Runs with r2SCAN in VASP determine at which pressure the mean nearest-neighbour distance of LaScO3 (P3m1) comes to 2.196 Å, within 0.002 Å. Calculations can be run at 0, 4, 8 and 16 GPa only.

The first run, at 16 GPa, gives 2.155 Å. The current value is too low. It is known that pressure usually brings the atoms closer together. The next setting is therefore 4 GPa, giving 2.185 Å. A linear estimate through the last two results gives about −0.4 GPa. Nearest available is 0 GPa: 2.195 Å. The result is within the tolerance, and the search stops.